## Finding the biaxial strain in the (001) plane that gives Ti3IrSi4 (Pm) its target mean nearest-neighbour distance

At which biaxial strain in the (001) plane does the mean nearest-neighbour distance of Ti3IrSi4 (Pm) hit 2.4805 Å, within 0.0020 Å? We find out by running r2SCAN calculations in VASP 6.6.1. The choice is restricted to the settings we can actually run, which are -1, -0.5, 0, +0.5 and +1 %.

First up is 0 %, giving 2.4757 Å. So far the result is too low. We know that stretching a crystal usually moves its atoms apart, so that points to +0.5 % as the next setting. It gives 2.4855 Å. Between 0 % and +0.5 % the result crosses 2.4805 Å, but there is no setting in between, and neither end is close enough. We report 0 %, which gives 2.4757 Å. A linear estimate places the target near +0.24 %.